We want the thickness of a film with (001) faces that brings the surface energy of Ta (bcc) to 2.79 J/m², with a tolerance of 0.01 J/m². To find it, we run calculations with PBEsol in VASP at several settings. Keep in mind that results can be obtained for 6.6, 11.5, 16.4 and 21.3 Å only, so those are the settings we can check.

Our first try is at 16.4 Å, and it comes out at 2.74 J/m².

That is too low. From one run we cannot tell which way to go, so we try 6.6 Å next. It gives 3.02 J/m².

The results at 6.6 Å and 16.4 Å lie on either side of the target. A run at 11.5 Å, between them, gives 2.79 J/m².

This meets the target of 2.79 J/m² within the tolerance, which took three runs in all.